Calculations with PBE in Quantum ESPRESSO 7.5 were used to find the pressure that brought the maximum zone-centre phonon frequency without LO shift of RbCl (rock salt) to 126 cm⁻¹, within 1 cm⁻¹. We could run the calculations at 0, 0.5, 1 and 1.5 GPa, and at no other settings.

Run 1 was made at 0 GPa and gave 103 cm⁻¹.
The result of the first run, made at an end of the range of settings, was too low. That left only the settings on one side. 0.5 GPa was tried next and gave 111 cm⁻¹.
Fitting a straight line to the last two runs gave about 1.44 GPa. The closest setting on hand, 1.5 GPa, was run next and gave 126 cm⁻¹.
The result lay within the tolerance, so the search stopped there.